## Matching a wanted minimum direct gap within crystals of three elements

The task is to find, among 8 crystals of three elements, a crystal with a minimum direct gap of 1.0 eV to within 0.1 eV. Each candidate is calculated in turn with PBEsol in GPAW 26.7.0. The crystal structures used here had been relaxed beforehand with a different method, PBE. The candidates and their known mean atomic mass are listed below.

| candidate | structure | mean atomic mass (u) |
|---|---|---|
| AlCuS2 | I-42d | 39 |
| Sc2InN3 | P-3m1 | 41 |
| Na3Li2Cl5 | C2/m | 26 |
| WMoO6 | Pmm2 | 47 |
| ScB3O6 | C2 | 17 |
| CsCdBr3 | P6_3/mmc | 97 |
| AlGa2P3 | R3 | 43 |
| Si2PbN4 | I-42d | 46 |

Earlier results for crystals of three elements show that those with a higher mean atomic mass mostly have a smaller minimum direct gap, and this guided the choice of candidates.

The search starts with WMoO6, for which the minimum direct gap is 0.6 eV. To raise the result, we choose a crystal with a lower mean atomic mass, Sc2InN3 at 41 u, which gives 2.1 eV. Following a linear estimate of about 45 u for the mean atomic mass, we choose Si2PbN4, the closest remaining candidate at 46 u, and obtain 1.0 eV. This is the crystal that was sought, and the search ends here.